Finding the right formation energy among crystals that contain aluminium

We looked among 11 crystals that contain aluminium for one whose formation energy came to -0.1525 eV/atom, within 0.0200 eV/atom, calculating one candidate after another with PET-OMat-S in UPET. The mean nearest-neighbour distance of the candidates had been calculated before, and the values appear in the table below.

```
candidate             mean nearest-neighbour distance (Å)
AlNiAg (I4mm)                                       2.530
AlIn4N5 (C2/m)                                      2.226
Al10WMo (P321)                                      2.757
TiAl2Ag (I-4m2)                                     2.786
Al2GaNi2 (P3m1)                                     2.431
AlGaAsP (I2_12_12_1)                                2.417
Al2InB5N8 (I-4m2)                                   1.661
AlIn6Sb5As2 (R3m)                                   2.743
AlCo2Ni2Si7 (Fmm2)                                  2.320
Al2CuAgTe4 (I-4)                                    2.651
CrAlCo2 (Heusler)                                   2.470
```

Earlier results for crystals that contain aluminium showed that those with a larger mean nearest-neighbour distance mostly had a higher formation energy, and this guided the choice.

The first candidate was Al2CuAgTe4, with a formation energy of -0.3506 eV/atom. The value was too low, pointing to a larger mean nearest-neighbour distance. The next candidate, TiAl2Ag with 2.786 Å, gave -0.1719 eV/atom. This was the crystal in question, since its value lay within the tolerance of the target.